Calculations with PET-OMat-S in UPET 0.3.1 seek the share of Ge replaced by Sn at which the Poisson's ratio of Si7Ge3C2 (Cm) equals 0.2448, within 0.0060. Runs can be made at 0, 33.3, 66.7 and 100 % only.

The first run is made at 100 %. The result is 0.3443. A result that is too high at an extreme setting leaves settings on one side only. The search therefore continued with 33.3 %. This run gave 0.2442. This is within the tolerance, and the search ended.